Search log for Cu2AgSn (F-43m): which pressure gives a lattice parameter a of 6.198 Å, with a tolerance of 0.010 Å? Each point is a PBEsol calculation in VASP 6.6.1. We can run at 0, 4, 8 and 16 GPa, with nothing in between.

The search starts at 0 GPa, which gives 6.288 Å. Because pressure usually shortens the lattice parameters, a value that is too high means stepping toward 8 GPa. Result: 6.164 Å. Drawing a straight line through the two latest results puts the target at about 5.8 GPa, so 4 GPa is used as the nearest available setting. Result: 6.221 Å. Search ends without a match. The target of 6.198 Å lies between the results for 4 GPa and 8 GPa, which are neighbouring settings, but neither is within tolerance. Closest is 4 GPa at 6.221 Å. A straight line between the two results reaches the target at about 5.6 GPa.